Candidate by candidate, r2SCAN calculations in the unnamed plane-wave code test 10 films with (010) faces for a band gap within 0.200 eV of 5.047 eV.

The table below shows the mean nearest-neighbour distance of every candidate, taken from earlier calculations.

```
candidate       crystal structure                   film  mean nearest-neighbour distance (Å)
CsCN(010)                    Amm2                  8.6 Å                               1.8649
AlIn4Sb5(010)                  Cm                  6.9 Å                               2.7689
SrSO3(010)                 P2_1/m                 13.1 Å                               1.7362
InSn(010)                    Cmme                  4.6 Å                               3.1044
TiWSi2(010)                     –  8 Å, W at the surface                               2.6352
Al2GaAsP2(010)               Imm2                  7.8 Å                               2.3521
TiW7(010)                    Cmmm                  8.9 Å                               2.6896
HfTiNbN3(010)                Imm2                  6.5 Å                               2.1136
TiNb3O8(010)                 Cmmm                 10.4 Å                               1.9448
ZnCdTe2(010)                   Cm                  4.4 Å                               2.6230
```

Earlier results for films with (010) faces show that those with a larger mean nearest-neighbour distance mostly have a smaller band gap. This trend guides the choice of candidates.

First up is TiW7(010), yielding 0.000 eV.

To raise the value, we try CsCN(010), with a mean nearest-neighbour distance of 1.8649 Å, which is smaller. It returns 5.008 eV.

The result meets the target of 5.047 eV, so this crystal is the answer.